The question is which of 10 films that contain gallium has an electron affinity of 3.47 eV, within 0.02 eV. Candidates were calculated one after another with HSE06@PBE using GPAW 26.7.0. Relaxation of the crystal structures had been carried out with PBE before these calculations. The following table gives the band gap of the candidates, taken from earlier calculations.

<table>
<tr><th>candidate</th><th>crystal structure</th><th>film</th><th>band gap (eV)</th></tr>
<tr><td>Ga3In2P5(010)</td><td>Cm</td><td>4.0 Å</td><td>2.6</td></tr>
<tr><td>Al2GaAs2P(100)</td><td>I-4m2</td><td>8.0 Å</td><td>1.8</td></tr>
<tr><td>AlGaSbAs(11-20)</td><td>R3m</td><td>4.2 Å</td><td>2.1</td></tr>
<tr><td>AlGa2SbAs2(100)</td><td>I-4m2</td><td>8.4 Å</td><td>1.4</td></tr>
<tr><td>Ga3AsP2(11-20)</td><td>P3m1</td><td>3.9 Å</td><td>2.5</td></tr>
<tr><td>GaP(10-10)</td><td>wurtzite</td><td>6.7 Å</td><td>2.3</td></tr>
<tr><td>Ga4InP5(100)</td><td>Imm2</td><td>4.0 Å</td><td>2.6</td></tr>
<tr><td>AlGaInAs3(010)</td><td>Cm</td><td>8.3 Å</td><td>1.8</td></tr>
<tr><td>AlGa2Sb3(100)</td><td>Imm2</td><td>8.8 Å</td><td>1.2</td></tr>
<tr><td>GaSb(110)</td><td>–</td><td>13 Å, Sb at the surface</td><td>0.9</td></tr>
</table>

Among films that contain gallium, a larger band gap has been found in earlier results to go mostly with a smaller electron affinity, and the choice of candidates was guided accordingly.

First, Ga3AsP2(11-20) was calculated, yielding an electron affinity of 3.38 eV. This result is too low, so a candidate with a smaller band gap was taken next: GaP(10-10), with a band gap of 2.3 eV. It gave 3.48 eV. The result matches the target of 3.47 eV, and the search among the crystals was ended.